The task is to find a crystal with a maximum atomic spin moment of 0.77 μB among 9 crystals of three elements. A result within 0.10 μB counts. We run OFR2 in VASP, one candidate at a time. The table below lists the mean nearest-neighbour distance for each candidate. These values come from earlier calculations.

| candidate | structure | mean nearest-neighbour distance (Å) |
|---|---|---|
| MnCo2Pb | Heusler | 2.605 |
| GdMg2Pt9 | R-3m | 2.726 |
| MnNi6Sn | Fm-3m | 2.550 |
| MnAu2Sn | Heusler | 2.866 |
| MnFe2Co | P4/mmm | 2.425 |
| MnInCo2 | Heusler | 2.554 |
| MnCo2Sn | Heusler | 2.558 |
| MgVN2 | P6_3/mmc | 2.064 |
| NiBiO3 | Imma | 2.032 |

In earlier results for crystals of three elements, mean nearest-neighbour distance and maximum atomic spin moment mostly rise together. So we pick candidates by their mean nearest-neighbour distance. First up: MnCo2Pb. We get a maximum atomic spin moment of 3.34 μB. Above the target, so the next candidate should have a smaller mean nearest-neighbour distance. NiBiO3, at 2.032 Å, gives 0.79 μB. This crystal meets the target, 0.77 μB, and we stop after two runs.